# Screening crystals that contain hafnium by formation energy

The aim is to identify, among 12 crystals that contain hafnium, a crystal with a formation energy of −0.68 eV/atom within 0.07 eV/atom, calculating the formation energy of one candidate after another with PET-OMAD-S in UPET 0.3.1.

For each candidate the mean nearest-neighbour distance is already known from earlier calculations, and these values are collected in the following table.

| candidate | mean nearest-neighbour distance (Å) |
|---|---|
| Hf2PC (R-3m) | 2.39 |
| Hf3N4 (I-43d) | 2.04 |
| HfTi (C2) | 2.87 |
| HfAlPd2 (Heusler) | 2.75 |
| ZrHf2N2 (R-3m) | 2.24 |
| HfPtSi2 (Pmn2_1) | 2.57 |
| Hf2CdAg (P4mm) | 2.95 |
| Hf4InAg (C2/m) | 3.01 |
| HfNb3Si4 (Pmmn) | 2.60 |
| ZrHf3CN3 (R3m) | 2.25 |
| Zr2Hf2Ti3N7 (R3m) | 2.18 |
| HfZnSb2 (R3m) | 2.69 |

Earlier results for crystals that contain hafnium point to a tendency for the formation energy to be higher when the mean nearest-neighbour distance is larger, and the search makes use of this.

The search opens with HfNb3Si4, for which the result is −0.45 eV/atom.

The value is too high, which points to a smaller mean nearest-neighbour distance. The next choice, HfPtSi2 at 2.57 Å, yields −0.71 eV/atom.

The search ends with HfPtSi2, whose result of −0.71 eV/atom is within the tolerance. It took two runs.